# Selection by ionisation energy among films with (100) faces that contain oxygen

Calculations with r2SCAN+D3(BJ)-ATM in the unnamed code are used to identify, among 11 films with (100) faces that contain oxygen, a crystal with an ionisation energy of 7.675 eV, within 0.100 eV. Candidates are taken one at a time.

Values of mean nearest-neighbour distance from earlier calculations are available for all candidates and are given below.

```
candidate,crystal structure,film,mean nearest-neighbour distance (Å)
HfO2(100),P4_2/nmc,9.0 Å,2.0496
BiVO4(100),I4_1/amd,11.0 Å,1.8044
Mg4Zn3O7(100),C2/m,9.5 Å,2.0269
CaSO4(100),Cmcm,10.5 Å,1.6210
ZnAlNO(100),Pca2_1,8.2 Å,1.8118
Ba2ZrO4(100),I4/mmm,8.3 Å,2.2207
BaZrO3(100),I4/mcm,6.0 Å,2.1184
SrCaTi2O6(100),–,"8 Å, O at the surface",1.9890
Li2MgZrO4(100),I-4m2,4.2 Å,2.0478
ZrSO(100),P4/nmm,10.7 Å,2.3042
Al2O3(100),C2/m,5.8 Å,1.7800
```

For films with (100) faces that contain oxygen, a larger mean nearest-neighbour distance has in earlier results usually been accompanied by a lower ionisation energy. The next candidate was selected accordingly.

Al2O3(100) is calculated first and gives 7.319 eV.

The value falls short of the target. The next candidate therefore has a smaller mean nearest-neighbour distance: CaSO4(100), at 1.6210 Å, which gives 7.759 eV.

Its value lies within the tolerance, and it is thus the crystal sought.